Goal: find the thickness of a film with (010) faces that gives LaAu (Cmcm) a mean nearest-neighbour distance of 3.091 Å, to within 0.002 Å. Each run is a PBEsol calculation in VASP. The available settings are 5.7, 11.4, 17 and 22.7 Å. No other settings can be run.

At 22.7 Å, the first run gives 3.096 Å. After a first run at the end of the range that came out too high, only one direction is left. 17 Å gives 3.092 Å. That is close enough to 3.091 Å. The search stops after two runs.